Worked exercise: searching crystals of three elements for a given band gap

Problem: which of 11 crystals of three elements has a band gap of 1.00 eV, within 0.10 eV? We calculate the band gap one candidate at a time, with r2SCAN in VASP. The crystal structures were relaxed beforehand with PBE. The following table lists the mean atomic mass of each candidate, which is known beforehand.

```
candidate  structure  mean atomic mass (u)
ZnGeO3          Ibam                 37.20
GaB5P6            Cm                 25.80
FePtB             Cm                 87.25
SnSiO4            P2                 35.13
Ga2TeS        P4/mmm                 74.78
Ba2TiO4       I4/mmm                 55.22
Ca2TeO          R-3m                 55.94
Zr2Al3Tl3      P-4m2                109.57
NiPdGe        P4/nmm                 79.25
NaCrS2          C2/m                 34.78
Zn2CuAu      Heusler                 97.82
```

Earlier results for crystals of three elements show a trend. Those with a higher mean atomic mass mostly have a smaller band gap. We use this to guide the choice.

The search begins with Ga2TeS, which gives 0.00 eV.

That value is too low. A lower mean atomic mass should help, so we try Ba2TiO4 (55.22 u). The result is 2.15 eV.

A straight line through the last two results puts the target at a mean atomic mass of about 65.68 u. Of the remaining crystals, Ca2TeO comes nearest, with 55.94 u. It gives 1.02 eV.

The value matches the target within the tolerance. This crystal is the one sought, found after three runs.